We search 11 crystals of four elements for a formation energy of -1.7755 eV/atom. The tolerance is 0.1000 eV/atom. Candidates are calculated one after the other with LDA in SIESTA.

Earlier calculations give the volume per atom of each candidate:

| candidate | volume per atom (Å³) |
|---|---|
| Si2GeSnC (Cm) | 18.0 |
| MgZn6CdO8 (Cm) | 12.0 |
| Sr2LiAuO4 (P4/mmm) | 13.2 |
| NiPd2RuSi4 (Pm) | 13.3 |
| MgZnCd2S4 (Pm) | 22.0 |
| CoNiRuSi6 (Imm2) | 13.2 |
| VReTe2S2 (P-6m2) | 18.8 |
| YGa2InO6 (R3) | 11.0 |
| Sn4TeSeS2 (C2/m) | 25.9 |
| CuAg4AuSn2 (Amm2) | 17.2 |
| Si3Ge2PbC2 (Cm) | 17.7 |

Earlier results for crystals of four elements show that a larger volume per atom mostly goes with a higher formation energy. This guides the choice.

The search begins with CoNiRuSi6, which gives -0.4645 eV/atom. This is too high, so a crystal with a smaller volume per atom is next: YGa2InO6, with 11.0 Å³. It gives -2.5498 eV/atom. A straight line through the last two results puts the target at a volume per atom of about 11.8 Å³. Of the remaining candidates, MgZn6CdO8 comes nearest, at 12.0 Å³. It gives -1.8167 eV/atom. The result is close enough to -1.7755 eV/atom, so this is the crystal looked for.